**Matching a target substitution energy within a set of bismuth-doped crystals**

The question here is which of 12 bismuth-doped crystals has a substitution energy of 1.88 eV to within 0.30 eV. We calculate the substitution energy candidate by candidate with PBEsol, using VASP.

Each candidate's distance to the site's neighbours is already available from earlier calculations, and we list these values here.

```
candidate  crystal structure                      defect  mean distance to neighbours (Å)
Cd4Se3S                 P3m1  Bi-doped, cell of 32 atoms                            2.813
Ge2SnSe2S               P3m1  Bi-doped, cell of 24 atoms                            2.936
SnGeSiC                  R3m  Bi-doped, cell of 28 atoms                            2.464
HfTi2CN2               P-3m1  Bi-doped, cell of 24 atoms                            2.334
Si2Ge3C                 P3m1  Bi-doped, cell of 24 atoms                            2.622
Te2Se                     C2  Bi-doped, cell of 24 atoms                            2.961
SiGeO4                  Cmmm  Bi-doped, cell of 24 atoms                            2.121
RuTe2                   Pa-3  Bi-doped, cell of 24 atoms                            2.973
Zr3Tl                  Pm-3n  Bi-doped, cell of 32 atoms                            3.133
Si2GeN4                   Cc  Bi-doped, cell of 28 atoms                            2.155
AuSb2                   Pa-3  Bi-doped, cell of 24 atoms                            2.876
ZrTi2N3                P-3m1  Bi-doped, cell of 24 atoms                            2.356
```

Earlier work on bismuth-doped crystals shows that their distance to the site's neighbours and substitution energy mostly move in opposite directions: a larger distance to the site's neighbours tends to mean a lower substitution energy. This informs our choice. The first candidate is Bi-doped AuSb2, with a substitution energy of 0.12 eV. This is too low, so we turn to a crystal with a smaller distance to the site's neighbours: Bi-doped Si2Ge3C, whose distance to the site's neighbours is 2.622 Å. It gives 1.76 eV. The result falls within the tolerance, so this is the crystal the search was after.